The aim is to find the strain along [001] under uniaxial stress at which SrMnSbF (P4/nmm) has a transverse strain of 0.5 % (tolerance 0.1 %). Calculations were run with PBEsol in VASP. The available settings are limited to -3, -1.5, +1.5 and +3 %.

Run 1 is at +1.5 % and gives −0.5 %. The value so far is too low. Since a crystal that is stretched in one direction usually shrinks across it, the next run used −3 %, which gave 1.0 %. Drawing a straight line through the last two results puts the target near −1.5 %. At −1.5 %, the nearest setting available, the value is 0.5 %. This is within the tolerance of the target, so the search ends here.

The table below lists every run described above, in the order in which they were carried out.

```
strain (%)  transverse strain (%)
1.5                          −0.5
−3                            1.0
−1.5                          0.5
```